# Determination of the pressure at which Sr2MoO4 (I4/mmm) attains a specified lattice parameter c

Calculations with PBEsol in VASP 6.6.1 are used to establish the pressure that gives Sr2MoO4 (I4/mmm) a lattice parameter c of 12.50 Å, to within 0.02 Å. No settings other than 0, 3, 6 and 12 GPa are available for runs.

At 0 GPa, a value of 12.85 Å is obtained. The current value being too high, the next setting is taken on the side indicated by the fact that pressure usually shortens the lattice parameters. At 6 GPa, 12.66 Å is found. A linear estimate from the last two results places the target near 11.1 GPa. The closest setting available is 12 GPa, which yields 12.50 Å. The result agrees with the target, 12.50 Å, to within the tolerance. The search is therefore stopped.